# Finding the share of Th replaced by Sc that sets the mean nearest-neighbour distance of ThAs (rock salt)

At which share of Th replaced by Sc does the mean nearest-neighbour distance of ThAs (rock salt) reach 2.738 Å, within 0.010 Å? Calculations with r2SCAN in VASP 6.6.1 answer this. Only the values 0, 25, 50, 75 and 100 % can be sampled in the calculations.

A first run at 0 % yields 3.006 Å.

Run one used the outermost setting, and the value came out too high. The remaining settings are all on one side. The search moved to 25 %. This run gave 2.967 Å.

Not far enough yet. Continuing in the same direction, the run at 75 % gives 2.842 Å.

The direction was right, but the step was too small. A run further on, at 100 %, gives 2.740 Å.

This value is close enough to the target. The search is complete after four runs.

Below is the full list of runs, in the order in which they were made.

| share replaced (%) | mean nearest-neighbour distance (Å) |
|---|---|
| 0 | 3.006 |
| 25 | 2.967 |
| 75 | 2.842 |
| 100 | 2.740 |